The aim is to find the pressure at which the mean nearest-neighbour distance of Ti2SnPbO6 (P4/mmm) reaches 2.111 Å, within 0.001 Å. Calculations with r2SCAN in the unnamed plane-wave code are used to answer this. Calculations are available only at 0, 1.5, 3, 4.5 and 6 GPa, so the question can be answered only for these settings.

Starting at 0 GPa, the calculation returns 2.122 Å. It is known that pressure usually brings the atoms closer together. With the current value too high, the search therefore continues at 3 GPa, where the result is 2.111 Å. In total two runs were needed, as this result falls within the tolerance.